Sought: which of 12 crystals of space group Cm that contain antimony has a maximum zone-centre phonon frequency without LO shift of 291.2 cm⁻¹, within 5.0 cm⁻¹. The maximum zone-centre phonon frequency without LO shift is calculated with PBE in VASP, one candidate at a time.

Values of mean nearest-neighbour distance from earlier calculations are given for each candidate in the table below.

```
candidate    mean nearest-neighbour distance (Å)
AlGa2InSb4                                  2.71
AlIn4SbP4                                   2.54
Ga4Sb2AsP                                   2.49
Ga3SbAsP                                    2.46
In3SbAsP                                    2.65
Al3SbAsP                                    2.46
BiSbTe2Se                                   2.98
Ga4SbAsP2                                   2.43
AlGaIn2Sb4                                  2.74
Al2InSb2As                                  2.60
Al4SbAsP2                                   2.44
Al3In2SbAs4                                 2.54
```

Among crystals of space group Cm that contain antimony, a larger mean nearest-neighbour distance has mostly gone with a lower maximum zone-centre phonon frequency without LO shift in earlier results. The choice is guided by this. The search starts with Al3SbAsP, for which a maximum zone-centre phonon frequency without LO shift of 402.3 cm⁻¹ is obtained. To bring the result down, AlGaIn2Sb4 is calculated next, with a larger mean nearest-neighbour distance of 2.74 Å. It gives 293.6 cm⁻¹. This crystal matches the target, so the search is stopped. Total: two runs.